Our goal is a density of 5.79 g/cm³, within 0.10 g/cm³, and the candidates are 9 crystals of space group R3m that contain tellurium. Each is calculated separately with MACE-MPA-0 using MACE. For each candidate, the mean atomic mass is known in advance, as shown in the following table.

```
candidate  mean atomic mass (u)
Zn5Te4S                      87
MgTe                         76
GdTlTeSe                    142
MnCrTe2                      91
RbK3Te4Se                    88
Cd2TeSe                     108
Cd5Te4S                     110
Hg5Te4S                     155
GeBiSbTe4                   131
```

Since earlier results for crystals of space group R3m that contain tellurium show that a higher mean atomic mass mostly goes with a higher density, the mean atomic mass of each candidate serves as a guide in choosing which one to try.

1. The search begins with GdTlTeSe, which yields 7.11 g/cm³.
2. Because the last value is too high, the next candidate should have a lower mean atomic mass. Cd5Te4S, at 110 u, is chosen and yields 5.30 g/cm³.
3. That result is too low, so a crystal with a higher mean atomic mass comes next: GeBiSbTe4, whose mean atomic mass is 131 u. It gives 6.92 g/cm³.

The results gathered so far, read alongside the rule that steered the search, point to a mean atomic mass somewhere between 110 u and 131 u for the crystal we are looking for. None of the remaining candidates lies in that range, so the search stops here. Of all the crystals computed, Cd5Te4S came nearest, at 5.30 g/cm³.